Calculations with rev-vdW-DF2, performed in CP2K, are used to determine the pressure at which ScInAsCl (R3m) attains a mean nearest-neighbour distance of 2.54 Å, within 0.01 Å. The admissible settings for a run are limited to 0, 2, 4 and 8 GPa.

Starting at 0 GPa, the calculation gives 2.64 Å. At this stage the result was too high. It is known that pressure usually brings the atoms closer together. Accordingly, the search moved to 2 GPa, where the calculated value was 2.61 Å. The straight line through the two most recent points crosses the target at about 6.7 GPa. A run at 8 GPa, the nearest available setting, gives 2.53 Å. As this is within the tolerance of the target value, no further runs were made. The search required three runs.

The table below lists each run in the sequence in which it was performed.

| pressure (GPa) | mean nearest-neighbour distance (Å) |
|---|---|
| 0 | 2.64 |
| 2 | 2.61 |
| 8 | 2.53 |